### Picking from crystals that contain cadmium the crystal closest to a target minimum direct gap

Target: a minimum direct gap of 1.37 eV, give or take 0.05 eV. Candidates: 11 crystals that contain cadmium. Method: LDA in Quantum ESPRESSO, one crystal per run. Structure relaxation was done separately, with PBE.

Each candidate with its mean atomic mass, which we already have:

```json
[
  {"candidate": "ZnCd2Te2S", "structure": "Cm", "mean atomic mass (u)": 96.24},
  {"candidate": "Cd5PbSe6", "structure": "P3m1", "mean atomic mass (u)": 103.59},
  {"candidate": "CdPbS2", "structure": "P3m1", "mean atomic mass (u)": 95.93},
  {"candidate": "MgCd2S3", "structure": "P6_3mc", "mean atomic mass (u)": 57.55},
  {"candidate": "CdPbSe2", "structure": "P3m1", "mean atomic mass (u)": 119.39},
  {"candidate": "CdS", "structure": "wurtzite", "mean atomic mass (u)": 72.23},
  {"candidate": "MgZnCdS3", "structure": "P3m1", "mean atomic mass (u)": 49.71},
  {"candidate": "Cd4HgS5", "structure": "I-4m2", "mean atomic mass (u)": 81.05},
  {"candidate": "CdTe", "structure": "zinc blende", "mean atomic mass (u)": 120.00},
  {"candidate": "K2CdSe2O6", "structure": "R-3m", "mean atomic mass (u)": 40.41},
  {"candidate": "ZnCdSeS", "structure": "Pmm2", "mean atomic mass (u)": 72.21}
]
```

For crystals that contain cadmium, earlier results point one way: a higher mean atomic mass mostly comes with a smaller minimum direct gap. The choice of candidate follows this.

First candidate: MgCd2S3. Its minimum direct gap comes out at 1.30 eV. Too low, so we go to a lower mean atomic mass: MgZnCdS3 (49.71 u), which gives 1.38 eV. This crystal meets the condition, and the search ends here.